We search 12 crystals of space group Cm for a volume per atom of 14.16 Å³ within 0.50 Å³, running LDA in CP2K for one candidate after another. Known values of the mean atomic mass for the candidates:

\begin{tabular}{lr}
\hline
candidate & mean atomic mass (u) \\
\hline
AlIn3N4 & 53.4 \\
In2Ag2Sn & 112.8 \\
Al2Ga5InAs8 & 69.8 \\
Zn5HgTe6 & 107.8 \\
Sn3Pb3SeS5 & 101.4 \\
SiGe & 50.4 \\
Ga3AlN4 & 36.5 \\
AlGa2BAs4 & 59.6 \\
Ti2SeS3 & 45.1 \\
Al5BP3N3 & 23.4 \\
Ga3InAsN3 & 55.1 \\
BiSb3Te3S3 & 105.3 \\
\hline
\end{tabular}

Among crystals of space group Cm, a higher mean atomic mass has mostly gone with a larger volume per atom in earlier results. The search uses this to pick candidates.

Starting with In2Ag2Sn, we obtain a volume per atom of 20.98 Å³. Above the target, so the search turns to a lower mean atomic mass. Al2Ga5InAs8, at 69.8 u, yields 22.86 Å³. This runs against the rule of thumb. The result for Al2Ga5InAs8 lies further from the target, so the mean atomic mass does not tell the whole story. Since the value is too high, we choose Al5BP3N3, whose mean atomic mass is lower at 23.4 u. The result is 13.50 Å³. A straight line through the two latest results suggests a mean atomic mass of about 26.7 u. The next run is for Ga3AlN4, at 36.5 u, and gives 10.96 Å³. Ga3AlN4 goes against the rule of thumb: its result is further from the target, so other factors besides the mean atomic mass matter. Since the value is too low, we choose AlIn3N4, whose mean atomic mass is higher at 53.4 u. The result is 13.89 Å³. This is the crystal the search was looking for.